The aim here is to find the strain along [0001] under uniaxial stress at which the volume per atom of ScAlO3 (R3c) reaches 9.968 Å³, within 0.010 Å³. The calculations use rigid-ion Morse in LAMMPS. The settings available for the runs were -3.6, -2.4, -1.2 and 0 %, and no others.

Our first run is at 0 %, and it comes out at 10.041 Å³. The value so far is too high. Since stretching a crystal usually gives it more volume, the next setting should lie on the side that corrects this, so we try −2.4 %, which gives 9.902 Å³.

A linear estimate from the last two runs puts the target near −1.3 %, so we run at −1.2 %, the closest setting available, and get 9.971 Å³. Since the result now agrees with the target within the tolerance, no further runs are needed.

The table below lists all the runs described above, in the order in which they were made.

| strain (%) | volume per atom (Å³) |
|---|---|
| 0 | 10.041 |
| −2.4 | 9.902 |
| −1.2 | 9.971 |